# Biaxial strain in the (001) plane as a route to a target density in Al2CoAg (P4/mmm)

Calculations with LDA in SIESTA are used to find at which biaxial strain in the (001) plane the density of Al2CoAg (P4/mmm) comes to 7.00 g/cm³, within 0.01 g/cm³. Runs could be performed at -3.6, -2.4, -1.2 and 0 % and at no other settings.

A first calculation at -3.6 % gives 7.04 g/cm³. The value so far was too high. Since stretching a crystal usually lowers its density, the next run moved to -2.4 %, which gave 7.00 g/cm³. Since this is within the tolerance of the target value, the search was complete after two runs.